We look for the pressure that brings the volume per atom of MgGeAs2 (I-42d) to 24.52 Å³ within 0.09 Å³, using MS-PBEl in VASP 6.6.1. Only 0, 1.5, 3 and 4.5 GPa are available as settings for the runs.

We start at 0 GPa and obtain 25.26 Å³.

The current result is too high. We use the fact that pressure lowers the volume per atom and choose 1.5 GPa as the next setting. This run gives 24.58 Å³. With this run the target 24.52 Å³ is met within the tolerance. The search is complete after two runs.